At what biaxial strain in the (001) plane does the effective electron mass of Al4SiGeS10 (Pmn2_1) reach 0.314 mₑ, to within 0.007 mₑ? In this example we answer that question with PBE calculations in GPAW 26.7.0. You cannot pick any setting you like, though. A run can be carried out at -0.8, 0, +0.8 and +1.6 % only.

Our first calculation is at 0 %. The result is 0.396 mₑ. Since the result is too high and one point tells us nothing about the direction, we add a run at +0.8 %. This gives 0.352 mₑ. The last two runs define a straight line, which crosses the target near +1.49 %. The closest setting on offer is +1.6 %. It gives 0.319 mₑ. That falls within the tolerance, and the search is complete.